At which biaxial strain in the (0001) plane does the volume per atom of GeSn (P3m1) reach 27.7 Å³, within 0.1 Å³? LDA calculations in CP2K 2026.2 answer this. The set of possible settings consists of -2, -1, 0, +1 and +2 % and nothing in between.

We begin with 0 %. The result is 27.3 Å³. We know that stretching a crystal usually gives it more volume. With the current value too low, this points to +2 %, which yields 28.2 Å³. The linear estimate from the last two runs points to about +0.9 %. We run at +1 %, the closest available setting, and obtain 27.7 Å³. The run at +1 % gives 27.7 Å³ and meets the target.